With MACE-MPA-0 in MACE, the maximum zone-centre phonon frequency without LO shift of 8 crystals that contain caesium is calculated in turn to find one within 20.00 cm⁻¹ of 264.56 cm⁻¹. Known values of mean nearest-neighbour distance from earlier calculations:

```
candidate             mean nearest-neighbour distance (Å)
CsSrI2Cl (P4/mmm)                                   3.302
Cs3AgGe4 (Pmmn)                                     3.030
CsLiTe2 (P6_3/mmc)                                  3.157
Cs3CuF5 (P4/mbm)                                    2.406
Cs2LiInI6 (P4/mmm)                                  3.156
Cs2InCuBr6 (I4/mmm)                                 2.821
CsKNb2O6 (R3m)                                      2.093
Cs2CdFeSi6N6 (Fm-3m)                                2.033
```

The choice is guided by earlier results for crystals that contain caesium: where the mean nearest-neighbour distance is larger, values of maximum zone-centre phonon frequency without LO shift are mostly lower.

First comes CsKNb2O6, which gives 822.51 cm⁻¹. This is more than the target, which points toward a larger mean nearest-neighbour distance. Cs2InCuBr6, with 2.821 Å, gives 255.13 cm⁻¹. Being close enough to 264.56 cm⁻¹, this crystal ends the search.